At what pressure is the minimum optical phonon frequency of MgZn3O4 (Pmm2) equal to 74 cm⁻¹, within 1 cm⁻¹? We answer with PBEsol runs in VASP. Runs are possible only at 0, 5, 10 and 20 GPa.

A first run at 0 GPa yields 92 cm⁻¹. Result of the first run: too high, at the end of the range. Hence the search continues on the one remaining side, with 5 GPa, which gives 88 cm⁻¹. Drawing a straight line through the last two points puts the target near 22.5 GPa. We run the nearest setting, 20 GPa, and get 74 cm⁻¹. This matches 74 cm⁻¹ within the tolerance, which ends the search.